# Adjusting the biaxial strain in the (010) plane to set the minimum direct gap of Ga3InO6 (Cm)

To find the biaxial strain in the (010) plane for which the minimum direct gap of Ga3InO6 (Cm) equals 1.453 eV within 0.020 eV, we run a series of PBE calculations in VASP 6.6.1. The choice is restricted to the settings 0, +1.5, +3 and +4.5 %, since runs are possible at these values only.

Our first run is at 0 % and gives 1.666 eV.

With the first run already at an end of the range and its value too high, there was just one direction left to go. Moving that way to +1.5 % gave 1.560 eV.

A straight line through the last two runs reaches the target at about +3.0 %. The nearest available setting is +3 %, which gives 1.440 eV.

With the result inside the tolerance around the target of 1.453 eV, the search is complete.